I search for the biaxial strain in the (100) plane that gives FeCoPt (C2/m) a density of 12.51 g/cm³, within 0.02 g/cm³. The runs use MACE-MPA-0 in MACE 0.3.16. The available runs cover 0, +1, +2 and +3 %, with nothing in between.

At 0 %, the first run comes out at 12.95 g/cm³.

The value so far is too high. Since stretching a crystal usually lowers its density, I move to +1 %, which gives 12.81 g/cm³.

The linear estimate from the last two runs puts the target at about +3.1 %. At +3 %, the closest setting I can use, the value is 12.52 g/cm³.

This meets the target 12.51 g/cm³ within the tolerance, so no further runs are needed.